## Search over biaxial strain in the (10-10) plane for a target volume per atom in CdPbTeSe (R3m)

Calculations with PET-OMat-S in UPET 0.3.1 determine at which biaxial strain in the (10-10) plane the volume per atom of CdPbTeSe (R3m) comes to 28.991 Å³ within 0.080 Å³. The available settings are limited to -2.4, -1.2, 0, +1.2 and +2.4 %.

The search begins at 0 %, which gives 29.311 Å³.
The current value is too high. Since stretching a crystal usually gives it more volume, the next run uses −2.4 % and gives 28.769 Å³.
The last two runs define a straight line that meets the target at about −1.4 %. We therefore calculate at −1.2 %, the nearest option, which gives 28.981 Å³.
The result meets the target of 28.991 Å³ within the tolerance, so the search stops after three runs.